**Determination of the pressure that yields a target volume per atom in ZrHfO4 (P-4m2)**

The question addressed here is at which pressure the volume per atom of ZrHfO4 (P-4m2) reaches 10.68 Å³, within 0.02 Å³. It is answered by PBEsol calculations in VASP 6.6.1. The available runs are restricted to 0, 2.5, 5 and 10 GPa, and no intermediate settings can be computed.

The initial run is made at 0 GPa and yields 10.94 Å³.

The current value is too high. It is known that pressure lowers the volume per atom. The search therefore moves to 5 GPa, which yields 10.68 Å³.

With this result inside the tolerance, the search ends.